### Target volume per atom for Al2Cu (I4/mcm): a scan over strain along [110] under uniaxial stress

We seek the strain along [110] under uniaxial stress for which the volume per atom of Al2Cu (I4/mcm) equals 14.395 Å³ within 0.008 Å³. The calculations are done with PBEsol using the unnamed plane-wave code. Runs were possible only at the settings -2.4, -1.6, -0.8 and 0 %.

A first calculation at 0 % returns 14.450 Å³. The result so far is too high. It is known that stretching a crystal usually gives it more volume. The next run therefore uses −1.6 %. It gives 14.335 Å³. Fitting a straight line to the last two runs points to about −0.77 %. We take −0.8 % as the nearest option. The result is 14.392 Å³. The result falls within the tolerance. In total, the search took three runs.